The bulk modulus of 10 crystals that contain lead is not yet known. One with 71.9 GPa, within 1.0 GPa, is wanted. They are calculated one at a time with PBE in VASP 6.6.1. The candidates and their mean nearest-neighbour distances from earlier calculations are listed in the table.

<table>
<tr><th>candidate</th><th>mean nearest-neighbour distance (Å)</th></tr>
<tr><td>ZnPbCl6 (R-3)</td><td>2.5012</td></tr>
<tr><td>LiPbBO4 (I-4)</td><td>1.6464</td></tr>
<tr><td>SrSnPb2 (P4/mmm)</td><td>3.5267</td></tr>
<tr><td>NiPb2 (Pnnm)</td><td>2.6425</td></tr>
<tr><td>La3PbC (Pm-3m)</td><td>2.8381</td></tr>
<tr><td>CdPb2Te2Se (P-3m1)</td><td>3.0926</td></tr>
<tr><td>ZnPbS2 (R-3m)</td><td>2.7030</td></tr>
<tr><td>SnPbTeS (P4/mmm)</td><td>3.1108</td></tr>
<tr><td>SnPb3Te4 (P4/mmm)</td><td>3.2488</td></tr>
<tr><td>Pb3TeSeS (P3m1)</td><td>3.0941</td></tr>
</table>

The candidates are crystals that contain lead. In earlier results for such crystals, a larger mean nearest-neighbour distance mostly went with a lower bulk modulus. This rule guides the search.

The first candidate is La3PbC. Its bulk modulus comes out at 60.0 GPa. Since this falls short of the target, the search moves to a smaller mean nearest-neighbour distance. ZnPbCl6 has 2.5012 Å and gives 19.5 GPa. ZnPbCl6 moved the result the wrong way despite its mean nearest-neighbour distance. The mean nearest-neighbour distance does not decide everything. The search continues. Since the value falls short of the target, the search turns to a crystal with a smaller mean nearest-neighbour distance, namely LiPbBO4 (1.6464 Å). The result is 71.8 GPa. Its value meets the target of 71.9 GPa. This is the crystal that was looked for.